The question here is which pressure gives RuGe (P2_13) a volume per atom of 14.35 Å³, to within 0.02 Å³. Calculations with PBE, run in GPAW 26.7.0, are used to answer it. Calculations are available only at the following settings: 0, 1.5, 3 and 6 GPa.

Run 1 is made at 0 GPa. It gives 14.60 Å³.

Because pressure lowers the volume per atom, a result that is too high tells us which side to search next. The protocol takes 1.5 GPa and obtains 14.48 Å³.

A straight line through the last two runs reaches the target at about 3.1 GPa. The nearest available setting is 3 GPa, which gives 14.36 Å³.

The result lies close enough to the target of 14.35 Å³, and the search stops after three runs.

To close the protocol, the runs are listed below in the same order in which they were made.

| pressure (GPa) | volume per atom (Å³) |
|---|---|
| 0 | 14.60 |
| 1.5 | 14.48 |
| 3 | 14.36 |